## Screening crystals of three elements for a desired band gap

Which of 8 crystals of three elements has a band gap of 4.75 eV, within a tolerance of 0.10 eV? To answer this, the band gap of individual candidates is calculated in turn with PBE0-1/3 in VASP. Prior to these calculations, the crystal structures were relaxed with HSE06. The following table lists the known mean atomic mass of each candidate.

| candidate | structure | mean atomic mass (u) |
|---|---|---|
| Mg5HgO6 | P-6m2 | 34.84 |
| In2Ge2O7 | C2/m | 44.26 |
| Mg5CdO6 | P-6m2 | 27.49 |
| Sc5GaN6 | C2/m | 31.55 |
| Na2LiSb | Heusler | 43.67 |
| Mg5ZnO6 | P-6m2 | 23.57 |
| Na5LiSb2 | P4/mmm | 45.68 |
| NaLi2Sb | Heusler | 39.66 |

The choice of candidates draws on earlier results for crystals of three elements, which indicate that a higher mean atomic mass mostly goes together with a smaller band gap.

For Sc5GaN6, the first crystal considered, the band gap comes out as 2.85 eV. The result is below the target, which points to a crystal with a lower mean atomic mass. For Mg5ZnO6, with a mean atomic mass of 23.57 u, the value obtained is 5.90 eV. Linear estimation from the two latest results indicates a mean atomic mass of about 26.58 u. Of those remaining, Mg5CdO6 (27.49 u) is the nearest, and it gives 4.70 eV. The deviation from the target lies within the tolerance. This crystal is accordingly the one sought, found after three runs.